To identify which of 12 crystals that contain magnesium reaches a bulk modulus of 79 GPa within 6 GPa, the bulk modulus is calculated candidate by candidate with PBEsol as implemented in the unnamed plane-wave code.

For each candidate, the volume per atom obtained in earlier calculations is given in the table below.

```
candidate    structure  volume per atom (Å³)
Ca3LiMgB3N6       R-3m                  11.8
MgS          rock salt                  17.4
YMg              P-6m2                  27.4
Mg2Cd2TeS3          Pm                  25.9
Mg3ZnO4          Pm-3m                   9.5
Mg2ZnCdO4         C2/m                  10.5
MgNiO3             R-3                   9.3
Mg3Zn2HgO6          C2                  12.6
BaSrMg4Sb4        P2/m                  30.6
MgZn5Te5S         P3m1                  27.2
MgGeSbN           P3m1                  20.5
SrMgTi2O6        Fm-3m                  11.4
```

For crystals that contain magnesium, it is known from earlier results that the bulk modulus is mostly lower where the volume per atom is larger. This relation served as a guide in the search.

1. The first crystal examined is Mg3Zn2HgO6, and its bulk modulus is 122 GPa.
2. The value is too high, and MgGeSbN, having a larger volume per atom of 20.5 Å³, is therefore examined. It gives 55 GPa.
3. From a straight line through the last two points, the target is expected near a volume per atom of 17.7 Å³. Among those remaining, MgS (17.4 Å³) is nearest, and its calculation gives 78 GPa.

This crystal meets the target within the tolerance and is thus the one being looked for.